Searching crystals that contain aluminium for a wanted volume per atom

This search asks which of 11 crystals that contain aluminium reaches a volume per atom of 19.26 Å³, within 0.60 Å³. We use HSE06 in the unnamed code and calculate one candidate at a time.

Here are the candidates with their mean atomic mass, which is known in advance.

| candidate | structure | mean atomic mass (u) |
|---|---|---|
| CaZrAl2O6 | R32 | 28 |
| Al2Co | antifluorite | 38 |
| ScAlGa2O6 | C2/m | 31 |
| AlInSbAs | P3m1 | 85 |
| Al4SbAs3 | Pm-3m | 57 |
| AlIn2AsP2 | Cm | 66 |
| TiAl2 | Cmcm | 34 |
| Al2AsP | P-3m1 | 40 |
| Al3AsN2 | I-4m2 | 31 |
| GaAlAs2 | P3m1 | 62 |
| AlInAu6 | P4/mmm | 165 |

Among crystals that contain aluminium, earlier results show that the volume per atom is mostly larger when the mean atomic mass is higher. This guided which candidate we tried. The first candidate is AlIn2AsP2, and its volume per atom comes out as 24.62 Å³. Since we are above the target, we look for a lower mean atomic mass. For ScAlGa2O6 it is 31 u, and the result is 10.11 Å³. From a linear estimate based on the last two results, a mean atomic mass of about 53 u should reach the target. The best match left is Al4SbAs3, at 57 u, which gives 19.49 Å³. This crystal is therefore the one we set out to find, with 19.26 Å³ as the target, and no further candidates needed checking.